## Finding the biaxial strain in the (0001) plane that gives NaCoO2 (R-3m) a target mean nearest-neighbour distance

The goal is the biaxial strain in the (0001) plane that brings the mean nearest-neighbour distance of NaCoO2 (R-3m) to 2.0186 Å, within 0.0020 Å. We calculate with AM05+U in VASP. The data set contains runs at -2, -1, 0, +1 and +2 % only.

A first run at -2 % returns 2.0054 Å. So far the result is too low. Because stretching a crystal usually moves its atoms apart, the next run uses -1 % and obtains 2.0138 Å.

A linear estimate from the last two runs puts the target near -0.4 %. We run at 0 %, the closest setting available, and obtain 2.0225 Å. Between -1 % and 0 % the result passes the target of 2.0186 Å, but both values stay outside the tolerance and no further setting is available. The best result is 2.0225 Å, at 0 %. A straight line through the two results reaches the target at about -0.4 %.

The following table records all runs from this section in the order they ran.

| strain (%) | mean nearest-neighbour distance (Å) |
|---|---|
| -2 | 2.0054 |
| -1 | 2.0138 |
| 0 | 2.0225 |